Calculations with PBE (VASP) were used to establish which shear strain between [11-20] and [1-100] brings the mean nearest-neighbour distance of Ca2HN (P-3m1) to 2.4432 Å, with a tolerance of 0.0020 Å. At 0, +1.5, +3 and +4.5 %, and at no other setting, runs could be performed.

The search begins at 0 %, where the result is 2.4770 Å. Here the opening run sat at a limit of the range and came out too high. The search therefore turns to the remaining side, where +1.5 % gives 2.4656 Å. Joining the last two runs by a straight line gives an estimate of about +4.4 %, and the closest setting that can be used, +4.5 %, gives 2.4439 Å. The search stops at +4.5 %, which gives 2.4439 Å and so meets the target.